This search goes through 12 crystals that contain indium, calculating the maximum zone-centre phonon frequency without LO shift of each in turn with PBE in CP2K, until one reaches 299.2 cm⁻¹ within 20.0 cm⁻¹. Each candidate's bulk modulus, known from earlier calculations, is shown in the table.

```
candidate         bulk modulus (GPa)
InN (rock salt)                  154
GaInSbAs (R3m)                    46
ScInO3 (R3)                      126
InP (wurtzite)                    59
YGa2InN4 (P-42m)                 133
InBN2 (P-4m2)                    202
ScInN2 (R-3m)                    179
AlGaInN3 (Imm2)                  157
LaIn2Sn (P4/mmm)                  51
InSbAsN (P3m1)                    63
InBP2 (P-4m2)                     92
Al2InBi3 (I-4m2)                  36
```

The choice is guided by earlier results for crystals that contain indium: where the bulk modulus is higher, the maximum zone-centre phonon frequency without LO shift is mostly higher too.

The first candidate is InBN2, and its maximum zone-centre phonon frequency without LO shift comes out as 865.9 cm⁻¹.

Above target, so the search moves to a lower bulk modulus: InP at 59 GPa gives 315.1 cm⁻¹.

This is the crystal that was looked for. It meets 299.2 cm⁻¹, and the search needed two runs.